**A screen of crystals that contain aluminium by bulk modulus**

Which of 13 crystals that contain aluminium has a bulk modulus of 124.6 GPa, within 5.0 GPa? The bulk modulus was calculated for one candidate at a time with SevenNet-0 in SevenNet 0.13.0.

Earlier calculations provide the volume per atom for every candidate, as given in the following table.

```
candidate       structure  volume per atom (Å³)
Al3BSbAs3            Ima2                  22.1
Al2WMo3              P2/m                  15.8
Al4NiIr2Ru           Cmmm                  13.3
Al3CuPt              P3m1                  15.7
Al3GaS6                Cm                  19.2
Sc2AlGaO6           P-6m2                  11.0
Al4Ni3Ag             R-3m                  13.9
Al4Ni2RhRu           R-3m                  12.9
Sc2Al3GaIn2O12         R3                  10.6
AlCo2W             P4/mmm                  12.6
BaAl2AuGe            I4mm                  23.0
ScTiAlBiO6             R3                  11.7
AlGa2Co3           I4/mmm                  11.9
```

Earlier results for crystals that contain aluminium show that those with a larger volume per atom mostly have a lower bulk modulus. This tendency guides the choice of the next candidate. Starting with Al3BSbAs3, the result is 69.8 GPa. As the result falls short of the target, the search moves to a smaller volume per atom. The next candidate, Al3GaS6 (19.2 Å³), yields 73.3 GPa. The value lies below the target. Al3CuPt, whose volume per atom is smaller at 15.7 Å³, is therefore calculated next and gives 125.3 GPa. This crystal meets the target within the tolerance and is the one sought.